Using PET-OMat-S in UPET, we searched among 9 point defects in crystals that contain arsenic for one whose change in volume per atom is 3.5 %, allowing a deviation of 0.3 %, and calculated the candidates one by one.

The table below lists the distance to the site's neighbours of the candidates, taken from calculations carried out earlier.

```
candidate   crystal structure                                           defect  mean distance to neighbours (Å)
TaNbAs2                  Imm2  20% Ti, +0.5% biaxial strain in the (001) plane                             2.61
SrPd2As2               P4/mmm                                         12.5% In                             2.76
In3Sb2As                 P3m1                                         16.7% Pb                             2.87
TaNbAsP                    Pc                                            25% O                             2.47
Ga2AsN                   P3m1                        O-doped, cell of 32 atoms                             2.08
Ga3In3As5P               Pmm2                       Sn-doped, cell of 24 atoms                             2.63
NbAs2                    C2/m                                         12.5% Si                             2.67
AlAs              zinc blende                                          3.7% Zn                             2.47
LiRh2As               Heusler                       Co-doped, cell of 32 atoms                             2.51
```

Within point defects in crystals that contain arsenic, earlier results show the distance to the site's neighbours and the change in volume per atom rising together for the most part, with a larger distance to the site's neighbours mostly meaning a larger change in volume per atom, and this informed the order of the search.

1. The search opened with NbAs2 with 12.5% Si, which gave -0.6 %.
2. The result was too low. We therefore chose a candidate with a larger distance to the site's neighbours, In3Sb2As with 16.7% Pb with 2.87 Å, and obtained 3.2 %.

That matches the target of 3.5 %, and the search was complete.